**Biaxial strain in the (0001) plane as a control parameter for the volume per atom of MgZnO2 (R3m)**

For MgZnO2 (R3m), the biaxial strain in the (0001) plane required to bring the volume per atom to 11.529 Å³, within 0.030 Å³, was established by a series of r2SCAN+D3(BJ)-ATM calculations with the unnamed plane-wave code. No runs are possible at settings other than -1.2, 0, +1.2 and +2.4 %.

The search was started at 0 %, where 11.719 Å³ was found.

The value obtained so far was too high. Since stretching a crystal usually gives it more volume, the search moved to -1.2 %, which gave 11.542 Å³.

Agreement within the tolerance was thereby reached after two runs, and the search was ended.